We wish to know the uniaxial strain along z at which the band gap of ZnSiP2 (chalcopyrite) comes to 1.03 eV, give or take 0.02 eV. Calculations with LDA, carried out in the unnamed plane-wave code, will settle the question. It should be borne in mind that the computations are limited to -3, -2.25, -1.5, -0.75 and 0 %.

The first run, at 0 %, gives 1.11 eV.

The opening run, at an extreme setting, gave too high a value. That leaves settings on a single side. Next is -0.75 %, with a result of 1.04 eV. This lies within the tolerance, so we are finished after two runs.